### Finding the strain along [1-100] under uniaxial stress that sets the density of W2Se3S (P3m1)

Goal: find the strain along [1-100] under uniaxial stress that gives W2Se3S (P3m1) a density of 9.188 g/cm³, to within 0.006 g/cm³. Each run is a PBE+D3(BJ) calculation in VASP 6.6.1. The search is limited to -1.5, -1, -0.5 and 0 %. Runs at other settings are not possible.

We start at -0.5 %. The result is 9.200 g/cm³. Because stretching a crystal usually lowers its density, a result that is too high calls for a move toward 0 %. That run gives 9.169 g/cm³. Between -0.5 % and 0 % there is no further setting to try. Their results enclose the target of 9.188 g/cm³, yet neither meets the tolerance. The best is -0.5 %, at 9.200 g/cm³. A linear estimate puts the target at about -0.31 %.